**Tuning the share of As replaced by N to reach a chosen mean nearest-neighbour distance in In4SbAs3 (Pmm2)**

Which share of As replaced by N brings the mean nearest-neighbour distance of In4SbAs3 (Pmm2) to 2.649 Å? We accept anything within 0.020 Å. To find out, we run LDA in SIESTA. There are runs at 0, 33.3, 66.7 and 100 %. Those are the only settings we can use.

The search begins at 33.3 %, which gives 2.420 Å.

We are below the target. To learn which way to move, we run at 100 %. The result is 2.250 Å.

The value moved away from the target. We switch direction and run at 0 %. That gives 2.648 Å.

This meets the target 2.649 Å within the tolerance. No more runs are needed.